**How the biaxial strain in the (001) plane sets the volume per atom of LaAlO3 (cubic perovskite)**

For LaAlO3 (cubic perovskite), we look for the biaxial strain in the (001) plane that brings the volume per atom to 11.05 Å³, allowing a tolerance of 0.02 Å³. Each run is a PBE calculation in VASP 6.6.1. Calculations can be run only at the settings -0.8, 0, +0.8 and +1.6 %.

We start with +1.6 % and obtain 11.28 Å³.

The result is too high. Physics helps with the next choice here: stretching a crystal usually gives it more volume. Following this, we move to +0.8 %, which gives 11.17 Å³.

By a linear estimate through the last two runs, the target lies near −0.07 %. The run at 0 %, the nearest available setting, gives 11.06 Å³.

This value is close enough to the target, so the search is finished.

All runs described above are summarised in the next table, in the order in which they were made.

| strain (%) | volume per atom (Å³) |
|---|---|
| 1.6 | 11.28 |
| 0.8 | 11.17 |
| 0 | 11.06 |